The aim is to find the biaxial strain in the (100) plane at which the minimum direct gap of In2Si2O7 (C2/m) reaches 2.510 eV, to within 0.010 eV. This is determined from calculations with PBE+D3(BJ) in SIESTA 5.4.2. Results can only be obtained for 0, +0.75, +1.5 and +2.25 %.

The first run, at +2.25 %, gives 2.365 eV.
With the first result too low at an end of the range, only one side of the settings was left to try. Setting +1.5 % came next and yielded 2.446 eV.
A straight line through the last two runs reaches the target at about +0.91 %. The nearest available setting is +0.75 %, which gives 2.516 eV.
The result is within the tolerance, and no further runs are needed.